## Determination of the share of Se replaced by Te at which PtSeS (single layer) attains a specified band gap

Calculations with optB88-vdW in CP2K are carried out at several values of the share of Se replaced by Te until the band gap of PtSeS (single layer) lies within 0.030 eV of 0.840 eV. Only the settings 0, 25, 50, 75 and 100 % may be used for the runs.

The search begins at 75 %, which gives 0.980 eV.

The value exceeds the target. As one run does not reveal the direction, 100 % is tried next, giving 0.826 eV. This falls within the tolerance of the target, so the search ends.